The question is at which biaxial strain in the (001) plane the volume per atom of LaTeO (Cmce) reaches 23.158 Å³, within 0.020 Å³. This can be answered with calculations using PBEsol in VASP 6.6.1. The set of settings is fixed at 0, +0.5, +1 and +1.5 %, and runs outside that set are not possible.

The first run, at +1.5 %, gives 23.300 Å³. Here it helps to recall that stretching a crystal usually gives it more volume. The value is currently too high, so the next run uses +0.5 % and gives 23.018 Å³. A straight line through the last two runs reaches the target at about +1.00 %. The nearest available setting is +1 %, which gives 23.163 Å³. That counts as a match for the target, and the search is finished after three runs.